At which strain along [100] under uniaxial stress does the uniaxial stress of Mn2CuIr (Pmmm) come to 1.9 GPa, within 0.5 GPa? This is determined here with PET-OMat-S calculations carried out in UPET. For this question, the available settings are -2.4, -1.2, +1.2 and +2.4 %. Runs at any setting in between cannot be made.

At -2.4 %, the first run gives a value of -5.5 GPa.
So far the value is too low. Since more stretching needs more tensile stress, the next setting should lie on the side that corrects this, and -1.2 % was chosen. It gave -2.5 GPa.
Drawing a straight line through the last two runs places the target near +0.6 %. The closest setting that can be used is +1.2 %, and there the result is 2.2 GPa.
This is within the tolerance, and the search ends here after three runs.